Using CP2K 2026.2 with PBE, we go through 10 crystals of space group C2/m, one at a time, to find an effective electron mass of 1.03 mₑ within 0.01 mₑ. Before these calculations, all structures had been relaxed with r2SCAN.

The table below lists the minimum direct gap for every candidate, taken from earlier calculations.

<table>
<tr><th>candidate</th><th>minimum direct gap (eV)</th></tr>
<tr><td>Y3Ga4N7</td><td>1.765</td></tr>
<tr><td>Mg4Zn3O7</td><td>2.954</td></tr>
<tr><td>La4Y2O9</td><td>3.924</td></tr>
<tr><td>CdSnO3</td><td>0.766</td></tr>
<tr><td>Y3Al4N7</td><td>1.769</td></tr>
<tr><td>Ga2O3</td><td>2.332</td></tr>
<tr><td>TaPb2BiO6</td><td>2.212</td></tr>
<tr><td>YSc2In3N6</td><td>1.998</td></tr>
<tr><td>GaInO3</td><td>1.498</td></tr>
<tr><td>Y3In4N7</td><td>1.277</td></tr>
</table>

For crystals of space group C2/m, earlier results suggest a simple guide: a larger minimum direct gap usually comes with a larger effective electron mass.

We start with Mg4Zn3O7, whose effective electron mass comes out as 0.29 mₑ. We need to go up, so we try a larger minimum direct gap: La4Y2O9 at 3.924 eV, which gives 1.03 mₑ. With this result within the tolerance, we have found our crystal after two runs in total.